This search looks for the biaxial strain in the (0001) plane that gives SiC (P3m1) a mean nearest-neighbour distance of 1.838 Å, within 0.002 Å. Each run is a calculation with PBEsol in VASP. The calculations could be run only at -3.6, -2.4, -1.2 and 0 %.

The first run, at 0 %, gives 1.886 Å.

The result is too high. Basic physics says that stretching a crystal usually moves its atoms apart. This makes -2.4 % the sensible next setting. It returns 1.853 Å.

By a linear estimate, the target lies near -3.5 %. The next run uses the closest setting, -3.6 %. It returns 1.838 Å.

The value falls within the tolerance. With three runs, the search is complete.